Setting the volume per atom of SnPbTeS (R3m) by biaxial strain in the (11-20) plane

Target: a volume per atom of 31.97 Å³ ± 0.08 Å³ for SnPbTeS (R3m). Setting varied: biaxial strain in the (11-20) plane. Method: revPBE in SIESTA. Runs are available only at -1.2, 0, +1.2 and +2.4 %.

The search starts at 0 %, where the value is 31.44 Å³. The current value is too low, and stretching a crystal usually gives it more volume. This points to +1.2 % as the next setting. It gives 31.98 Å³. The result matches the target of 31.97 Å³ within the tolerance, so the search stops after two runs.